GeSn2 (P-3m1): setting the volume per atom by pressure

The task for GeSn2 (P-3m1) is to find the pressure that brings its volume per atom to 28.789 Å³, within 0.100 Å³, using r2SCAN calculations in VASP 6.6.1. Available settings for the runs: 0, 1.5, 3 and 4.5 GPa, and no others.

The search starts at 0 GPa, which gives 31.041 Å³. Because pressure lowers the volume per atom, a value that is too high means stepping toward 1.5 GPa. Result: 30.177 Å³. From the last two runs, a linear estimate gives roughly 3.9 GPa. The closest setting that can be run is 4.5 GPa, and it yields 28.781 Å³. That is within tolerance, so the search stops here.